Among 13 crystals of three elements, we looked for one with a band gap of 6.010 eV, within 0.200 eV. The band gap was calculated with PW91 in GPAW, candidate by candidate. The mean atomic mass was already known for every candidate. It is listed below.

| candidate | structure | mean atomic mass (u) |
|---|---|---|
| LiNbO3 | R-3 | 30 |
| HfGeO4 | Cmmm | 53 |
| InCu6Sn | P4/mmm | 77 |
| LiPSe2 | Cc | 49 |
| InCuO2 | P-6m2 | 53 |
| PbSnS2 | P4/mmm | 98 |
| MgHgSe2 | P3m1 | 96 |
| Si2SnO6 | C222 | 30 |
| TaVGe2 | Pmm2 | 94 |
| TiTaGe2 | Pmm2 | 94 |
| Si2CO6 | C222 | 18 |
| KBiS2 | R-3m | 78 |
| TiMo2Si6 | C222 | 45 |

Earlier results for crystals of three elements showed a pattern. Those with a higher mean atomic mass mostly had a smaller band gap. This guided the choice. We started with Si2SnO6. It gave 3.255 eV. The result was below the target. We chose Si2CO6, whose mean atomic mass was lower at 18 u. It gave 5.875 eV. This was the one. It met the target of 6.010 eV, and the search ended after two runs.